# Finding the biaxial strain in the (001) plane that gives Si2GeO6 (C222) a target strain normal to the plane

The task is to find the biaxial strain in the (001) plane at which Si2GeO6 (C222) has a strain normal to the plane of 2.98 %, within 0.30 %. Calculations with PBE in CP2K provide the answer. Only the settings -2.4, -1.2, +1.2 and +2.4 % are available for runs.

Run one uses +2.4 % and returns -2.98 %. So far the result is too low. We know that a crystal that is stretched in a plane usually gets thinner across it. This tells us which side to search, and the next run uses -1.2 %, which gives 1.43 %.

A straight line through the last two runs reaches the target at about -2.5 %. The nearest available setting is -2.4 %, which gives 2.82 %. This lies within the tolerance, so the search stops.